I searched for the strain along [001] under uniaxial stress at which the Fermi velocity of Al2CoRu (P4/mmm) comes to 3.99 ×10⁵ m/s, with a tolerance of 0.03 ×10⁵ m/s, running PBE in VASP. The only settings I can do runs at are -3, -1.5, 0, +1.5 and +3 %.

My first run was at 0 %, which gives 3.80 ×10⁵ m/s.

The value is below the target, and with a single point I can't tell the direction, so I tried −3 % next, which gives 3.51 ×10⁵ m/s.

From a linear estimate on the last two runs, the target should be at about +2.0 %. I went with +1.5 %, the nearest option, and it gives 3.92 ×10⁵ m/s.

That moves toward the target but falls short, so I pushed on to +3 %. The result is 4.01 ×10⁵ m/s.

This one is on target: +3 % gives 4.01 ×10⁵ m/s. In total I needed four runs.